# Determination of the biaxial strain in the (001) plane that yields a prescribed density of states near the Fermi level in Ba2LaCu3O7 (Pmmm)

The aim is a density of states near the Fermi level of 0.295 states/eV per atom for Ba2LaCu3O7 (Pmmm), with a tolerance of 0.005 states/eV per atom. The required biaxial strain in the (001) plane is located by a series of r2SCAN calculations in VASP. The settings considered here are restricted to -2, -1, 0, +1 and +2 %.

The first run, at 0 %, yields 0.340 states/eV per atom. The value is too high. To determine which way the setting should be changed, a further run is performed at +2 %, which gives 0.393 states/eV per atom.

A straight line through the last two runs reaches the target at about -1.7 %. The nearest available setting, -2 %, gives 0.294 states/eV per atom. With this value, the target of 0.295 states/eV per atom is met within the tolerance, so the search was ended after three runs.